## Which of the crystals of space group Cmc2_1 has the required band gap

Among 8 crystals of space group Cmc2_1, we seek one whose band gap is 2.86 eV, to within 0.10 eV. Each candidate is calculated in turn with optB86b-vdW, using VASP. It should be mentioned that the crystal structures had been relaxed with r2SCAN before these values were calculated. The table below gives the mean atomic mass of every candidate, which is known beforehand.

```
candidate	mean atomic mass (u)
In3As2P	87.5
Al2O3	20.4
Ga3As2P	65.0
MoP2	52.6
Ge2N2O	37.9
Al3As2P	43.6
CuPtAsS2	79.5
WP2	81.9
```

For crystals of space group Cmc2_1, earlier results indicate that the band gap is mostly smaller where the mean atomic mass is higher. The choice of candidate is guided accordingly.

Starting with Ga3As2P, we obtain 0.85 eV.

Too low a value calls for a lower mean atomic mass. The next candidate is Ge2N2O, at 37.9 u, and it yields 2.88 eV.

This crystal is therefore the one sought, and the search ends here.